Among 13 crystals that contain molybdenum, the one with a Fermi velocity of 7.704 ×10⁵ m/s, within 0.200 ×10⁵ m/s, is sought. Candidates are calculated one after another with MS2, using VASP. These calculations used structures relaxed in advance with PBE. For each candidate, the mean atomic mass is known in advance. The values are:

| candidate | structure | mean atomic mass (u) |
|---|---|---|
| HfMoC | P3m1 | 95.5 |
| WMo | Cmmm | 139.9 |
| WMo | CsCl type | 139.9 |
| WMoN2 | P3m1 | 77.0 |
| VMoN2 | P-6m2 | 43.7 |
| NbMoN2 | P-6m2 | 54.2 |
| CrMoC | P3m1 | 53.3 |
| WMo | P2_1/m | 139.9 |
| TaMoN2 | P-6m2 | 76.2 |
| WMoN2 | P-6m2 | 77.0 |
| RuMo | P4/mmm | 98.5 |
| NbMoCN | R3m | 53.7 |
| WMo | R-3m | 139.9 |

Previous results for crystals that contain molybdenum show mean atomic mass and Fermi velocity rising together in most cases, those with a higher mean atomic mass having a higher Fermi velocity. This was used to direct the search.

The first calculation, for NbMoN2, yields a Fermi velocity of 4.666 ×10⁵ m/s.

Since the result is too low, WMo (Cmmm) is chosen next for its higher mean atomic mass of 139.9 u. Its calculated value is 7.790 ×10⁵ m/s.

This crystal is therefore the one sought.